Exercise: at which number of layers does the band gap of SnSeS (P3m1) reach 0.878 eV, within 0.030 eV? We answer this with LDA calculations in GPAW. The geometries used here come from an earlier relaxation with r2SCAN+D3(BJ). Consider only 1, 2, 3 and 5 layers, since runs at any other setting are not possible here.

At 3 layers, the calculation yields 0.558 eV.
This is too low. One run does not show which direction raises the value, so a second run is made at 1 layer. It gives 0.875 eV.
The tolerance is satisfied, and the search is complete.